**Films that contain tellurium screened by ionisation energy**

One candidate at a time, PBE calculations in VASP give the ionisation energy of 9 films that contain tellurium until one reaches 4.57 eV, within 0.03 eV. Geometries were taken from PBEsol relaxations done before these calculations.

The band gap of every candidate is known from earlier calculations and listed below.

| candidate | crystal structure | film | band gap (eV) |
|---|---|---|---|
| Zn3TeSe2(10-10) | – | 10 Å, Te at the surface | 1.159 |
| Bi2TeO2(101) | I4/mmm | 3.8 Å | 0.991 |
| Pb3Te2S(100) | I4/mmm | 4.5 Å | 1.109 |
| AlInTeC(11-20) | R3m | 3.9 Å | 1.400 |
| SnPbTeS(11-20) | R3m | 8.6 Å | 0.855 |
| In2Te5(100) | I4/m | 12.0 Å | 1.009 |
| HgCdTe2(11-20) | – | 9 Å, Te at the surface | 0.977 |
| Sc2TeSeO(11-20) | R3m | 3.7 Å | 1.436 |
| GePb4Te4Se(11-20) | R3m | 6.6 Å | 0.503 |

The choice rests on earlier results for films that contain tellurium. There, the ionisation energy is mostly higher where the band gap is larger.

A first run on AlInTeC(11-20) returns an ionisation energy of 5.04 eV. The last result is above the target, so the search moves to a smaller band gap. In2Te5(100), with 1.009 eV, gives 5.36 eV. The result for In2Te5(100) moved away from the target, against the rule of thumb. Band gap is not all that counts. To bring the value down, the next candidate has a smaller band gap: GePb4Te4Se(11-20) (0.503 eV). It returns 4.55 eV. With this result, the crystal sought is identified.